This example asks at which biaxial strain in the (001) plane the strain normal to the plane of K4SnS4 (P-43m) equals -0.419 %, to within 0.100 %. We answer it by calculations in VASP with PBE. Calculations are available only at the following settings: -1.5, -0.75, +0.75 and +1.5 %.

We start at -1.5 % and obtain 1.082 %.

The value so far is too high. Since a crystal that is stretched in a plane usually gets thinner across it, the next setting should lie on the side this indicates, so we try +0.75 %. It gives -0.485 %. With -0.485 % at +0.75 %, the target of -0.419 % is reached, after two runs in all.